Which of 10 crystals that contain zinc has a mean nearest-neighbour distance of 2.180 Å, within 0.020 Å? The mean nearest-neighbour distance is calculated for one candidate at a time, with PBEsol in VASP. Each candidate comes with a known mean atomic mass:

| candidate | mean atomic mass (u) |
|---|---|
| Zn4TeSeS2 (Pm) | 66.5 |
| ZnBeS2 (P-4m2) | 34.6 |
| LaZn3Pb2 (P6/mmm) | 124.9 |
| MgZn2TeSe2 (P3m1) | 73.4 |
| Zn3Pt10Sn3 (Amm2) | 156.4 |
| Mg4ZnSnO6 (P2/m) | 31.4 |
| Ca2ZnWO6 (Fm-3m) | 42.5 |
| Zn3AsP (Pmm2) | 60.4 |
| CaZn2Cu3 (Cmmm) | 60.2 |
| MnZnCdS3 (Imm2) | 54.8 |

We can use a trend here. Earlier results for crystals that contain zinc show that the mean nearest-neighbour distance is mostly larger where the mean atomic mass is higher. This points to the next candidate. First up: CaZn2Cu3, with a mean nearest-neighbour distance of 2.578 Å. The value is above the target. Next is ZnBeS2, with a lower mean atomic mass of 34.6 u. It gives 2.170 Å. Close enough. This is the crystal with a result near 2.180 Å, and no more candidates are needed.